# Search among crystals of four elements for a specified maximum zone-centre phonon frequency without LO shift

Among 9 crystals of four elements, the one with a maximum zone-centre phonon frequency without LO shift of 320.53 cm⁻¹, within 9.00 cm⁻¹, was sought. The maximum zone-centre phonon frequency without LO shift was calculated for one candidate at a time at the PET-MAD-S 1.6+D3(BJ) level with UPET 0.3.1.

The candidates are listed below together with their known mean atomic mass.

| candidate | structure | mean atomic mass (u) |
|---|---|---|
| Al2Ga2InSb5 | Cm | 92 |
| YScInN3 | I4mm | 48 |
| YScInN3 | Imm2 | 48 |
| LiGaTeS | R3m | 59 |
| TiSn3Se2S6 | Cm | 63 |
| Al2InAsP2 | P3m1 | 51 |
| AlInAsP | R3m | 62 |
| Ga6TeSe3S2 | Cm | 71 |
| GaInAu2S4 | I-42m | 88 |

Candidates were selected with the help of earlier results for crystals of four elements, which show that a higher mean atomic mass mostly coincides with a lower maximum zone-centre phonon frequency without LO shift.

1. For YScInN3 (I4mm), the first candidate, the maximum zone-centre phonon frequency without LO shift was calculated as 594.08 cm⁻¹.
2. The result lay above the target. Accordingly, a candidate with a higher mean atomic mass was selected, namely Al2Ga2InSb5 (92 u), which gave 321.95 cm⁻¹.

Agreement within the tolerance was thereby obtained, and the search among the crystals was ended after two runs.